The aim is to find, among 12 films with (100) faces that contain arsenic, a crystal whose work function equals 2.136 eV to within 0.060 eV. Candidates are evaluated successively by PBEsol calculations with the unnamed code.

The following table gives the mean nearest-neighbour distance of the candidates, taken from previous calculations.

```
candidate         crystal structure                     film  mean nearest-neighbour distance (Å)
Ga5SbAs2P2(100)                Imm2                    6.0 Å                               2.4198
La5As4P(100)                   Immm                    6.5 Å                               2.9685
Ga2AgAsSe2(100)               I-4m2                    8.0 Å                               2.4309
HfTiGa2As2(100)                  C2                    4.4 Å                               2.5935
CeGaNi2As(100)                 I4mm                    8.1 Å                               2.4271
ScPd7As2(100)                I4/mmm                    8.0 Å                               2.5128
Ba3LaAs2(100)                  Immm                    9.3 Å                               3.1274
Ga5AsP3N(100)                  Imm2                    5.6 Å                               2.2303
Nb3Si3GeAs2(100)                  –  10 Å, Ge at the surface                               2.5656
Nb3Si3SnAs2(100)                  –  10 Å, Sn at the surface                               2.5806
AuSnAs(100)                      C2                   10.0 Å                               2.5418
EuMnCoAs2(100)                I-4m2                    7.9 Å                               2.4174
```

Within films with (100) faces that contain arsenic, a larger mean nearest-neighbour distance has mostly been found together with a smaller work function in previous results, and this observation informs which candidate is examined next. Calculation of the work function of Nb3Si3GeAs2(100), the first candidate, gives 4.567 eV. The result being too high, the search proceeds to La5As4P(100), whose mean nearest-neighbour distance of 2.9685 Å is larger. It returns 3.343 eV. This result is too high, so a crystal with a larger mean nearest-neighbour distance is chosen next: Ba3LaAs2(100), with a mean nearest-neighbour distance of 3.1274 Å. It gives 2.156 eV. Accordingly, this is the crystal in question, and the search ends here.